# Tuning the density of Hf3Ni2Si3 (Cmcm) by biaxial strain in the (100) plane

We seek the biaxial strain in the (100) plane that brings the density of Hf3Ni2Si3 (Cmcm) to 9.91 g/cm³, within 0.02 g/cm³, using PBEsol calculations in VASP. Runs can be made only at 0, +1.2, +2.4 and +3.6 %.

Run 1 (0 %): 10.30 g/cm³. The value is too high. Given that stretching a crystal usually lowers its density, the appropriate next setting is +1.2 %. The run with +1.2 % gives 10.16 g/cm³. The last two runs, joined by a straight line, put the target near +3.3 %. Run at +3.6 %, the closest available: 9.90 g/cm³. The result lies within the tolerance around the target 9.91 g/cm³. The search stops after three runs.